The task is to find the biaxial strain in the (001) plane at which InAs (zinc blende) has a maximum zone-centre phonon frequency without LO shift of 203.78 cm⁻¹, within 0.50 cm⁻¹. For this, calculations are made with PBE+D3 in CP2K. The choice of settings is limited, since a run can be set up only at -2, -1, 0, +1 and +2 %.

The first run is made at 0 %, and a value of 205.42 cm⁻¹ is obtained. The result is too high, but with only one run it is not known which way the setting should be changed. A second run is therefore made at -1 %, and 208.71 cm⁻¹ is obtained. Since the last step went the wrong way, a setting on the other side is tried next: +1 %. This gives 203.78 cm⁻¹. The target is therefore met within the tolerance, and the search ends here after three runs.